### WMo2C3 (P-6m2): solving for the pressure at a given volume per atom

For WMo2C3 (P-6m2), which pressure brings the volume per atom to 10.12 Å³, within 0.01 Å³? Each trial is a PBEsol calculation in the unnamed code. The available settings are 0, 3, 6 and 9 GPa. There are no runs at any other setting.

At 0 GPa, the result is 10.20 Å³.

We know that pressure lowers the volume per atom. With the current value too high, that points to 3 GPa, and the run there gives 10.12 Å³.

This lies within the tolerance of the target, and the search is done.